**Crystals of two elements screened for a target minimum direct gap**

The question addressed here is which of 12 crystals of two elements reaches a minimum direct gap of 3.6 eV, with a tolerance of 0.2 eV. It is answered by calculating the minimum direct gap with HSE03 in VASP, candidate by candidate. The calculations start from structures that had already been relaxed at the PBEsol level. The mean atomic mass of each candidate is already known and is listed below.

\begin{tabular}{lrr}
\hline
candidate & structure & mean atomic mass (u) \\
\hline
MgO & rock salt & 20.2 \\
AlAs & zinc blende & 51.0 \\
Na2S & P6\_3/mmc & 26.0 \\
MgSe & rock salt & 51.6 \\
B2Te5 & I4/m & 94.2 \\
FeF2 & rutile & 31.3 \\
TiO2 & fluorite & 26.6 \\
AlAs & wurtzite & 51.0 \\
GaN & zinc blende & 41.9 \\
Si3N4 & I-43d & 20.0 \\
PtSe & P4\_2/m & 137.0 \\
Na3As & Fm-3m & 36.0 \\
\hline
\end{tabular}

For crystals of two elements, previous results show a tendency for the minimum direct gap to be smaller where the mean atomic mass is higher. This is used to guide the search.

1. For the first candidate, Si3N4, the calculation yields 5.4 eV.
2. Too high, so MgSe is tried next, with a higher mean atomic mass of 51.6 u. Its result is 3.4 eV.

With this result inside the tolerance, the crystal sought has been found after two runs.